Using SevenNet-l3i5 in SevenNet, we search for the biaxial strain in the (001) plane at which the volume per atom of SrNb2PbO6 (P4/mmm) lies within 0.03 Å³ of 14.19 Å³. The setting cannot be varied freely here, because results can be obtained at 0, +1, +2 and +3 % and at no other values.

We begin at +3 % and obtain 14.38 Å³. So far the value is too high. Since stretching a crystal usually gives it more volume, the next setting should lie on the side that corrects this, and we therefore try +1 %, which gives 13.97 Å³.

The straight line through the two latest runs meets the target at about +2.1 %. Taking the nearest available setting, +2 %, we find 14.17 Å³. This is within the tolerance of the target, so the search ends here.

All of the runs described above appear in the following table, kept in their original order.

```
strain (%)  volume per atom (Å³)
3                          14.38
1                          13.97
2                          14.17
```